At which strain along [001] under uniaxial stress does the band gap of Si3Sn3N8 (Pm) reach 1.403 eV, within 0.008 eV? To answer this, we ran PBEsol calculations in VASP. Runs exist for -1.6, -0.8, 0, +0.8 and +1.6 % and for no other settings.

A first calculation at 0 % comes out at 1.417 eV. That is too high, and one run doesn't show which way to go, so a second run follows at −0.8 %. It gives 1.451 eV. Wrong direction. A run on the other side, at +1.6 %, comes out at 1.330 eV. The results at 0 % and +1.6 % bracket the target, so +0.8 % is next. It gives 1.377 eV. Neither 0 % nor +0.8 % gives a result within the tolerance, although the target of 1.403 eV lies between them and no setting sits in between. The best available is 0 %, which gives 1.417 eV. Drawing a straight line between the two results, the target would be reached at roughly +0.28 %.

All runs mentioned so far are collected below, in the order they were carried out.

<table>
<tr><th>strain (%)</th><th>band gap (eV)</th></tr>
<tr><td>0</td><td>1.417</td></tr>
<tr><td>−0.8</td><td>1.451</td></tr>
<tr><td>1.6</td><td>1.330</td></tr>
<tr><td>0.8</td><td>1.377</td></tr>
</table>